**Selecting a crystal with a target density of states near the Fermi level from crystals that contain tantalum**

This section seeks, among 10 crystals that contain tantalum, a crystal whose density of states near the Fermi level equals 0.29 states/eV per atom to within 0.02 states/eV per atom, with each candidate calculated in turn using SCAN as implemented in VASP. The calculations start from crystal structures that had already been relaxed with PBE.

The table below lists the candidates together with their mean atomic mass, which is already known.

| candidate | structure | mean atomic mass (u) |
|---|---|---|
| TaMoN | P4/nmm | 96.97 |
| TaNbAsP | P3m1 | 94.94 |
| TaRu3 | P6_3/mmc | 121.04 |
| YHf2Ta | Pmm2 | 156.71 |
| TaNbC2 | P4/mmm | 74.47 |
| Ta2Nb2TeC2S | Pmm2 | 91.42 |
| TaCdSb2 | P3m1 | 134.22 |
| Ta4CBr | P4mm | 135.95 |
| TiTaSiC | R3m | 67.23 |
| TiTaC2 | P4/mmm | 63.21 |

For crystals that contain tantalum, earlier results indicate that a higher mean atomic mass mostly comes with a higher density of states near the Fermi level. This relation is used to direct the search.

The first crystal calculated is Ta2Nb2TeC2S, which gives 0.34 states/eV per atom. Because the value exceeds the target, TaNbC2 is tried next, since its mean atomic mass of 74.47 u is lower. It returns 0.33 states/eV per atom. The result lies above the target, so the next candidate should have a lower mean atomic mass. This is TiTaSiC, whose mean atomic mass is 67.23 u, and it yields 0.55 states/eV per atom. With TiTaSiC, the result moves away from the target rather than towards it, indicating that the mean atomic mass is not the whole story. The search continues with the remaining candidates. Because the value exceeds the target, TiTaC2 is tried next, since its mean atomic mass of 63.21 u is lower. It returns 0.28 states/eV per atom. This is accordingly the crystal that the search set out to find.